Locating a specified maximum zone-centre phonon frequency without LO shift among crystals of space group R-3

Objective: identify which of 11 crystals of space group R-3 has a maximum zone-centre phonon frequency without LO shift of 718.9 cm⁻¹, within 20.0 cm⁻¹. The maximum zone-centre phonon frequency without LO shift is calculated with PBE in Quantum ESPRESSO, one candidate at a time.

For each candidate, mean nearest-neighbour distance is already available from earlier calculations:

| candidate | mean nearest-neighbour distance (Å) |
|---|---|
| RbAsF6 | 1.933 |
| CsBiF6 | 2.183 |
| LiPF6 | 1.688 |
| Si | 2.367 |
| CdTiO3 | 1.962 |
| Li8PbO6 | 1.946 |
| CaPdF6 | 1.986 |
| CaPdBr6 | 2.577 |
| CaPdCl6 | 2.412 |
| Li2NbBiO6 | 1.985 |
| NaSbO3 | 2.085 |

Guide for crystals of space group R-3: a larger mean nearest-neighbour distance mostly means a lower maximum zone-centre phonon frequency without LO shift, according to earlier results. The first candidate is Si, with a maximum zone-centre phonon frequency without LO shift of 467.2 cm⁻¹. Since the value falls short of the target, Li2NbBiO6 is chosen next for its smaller mean nearest-neighbour distance of 1.985 Å. Result: 724.3 cm⁻¹. This crystal satisfies the requirement, so no further candidates are checked. Total: two runs.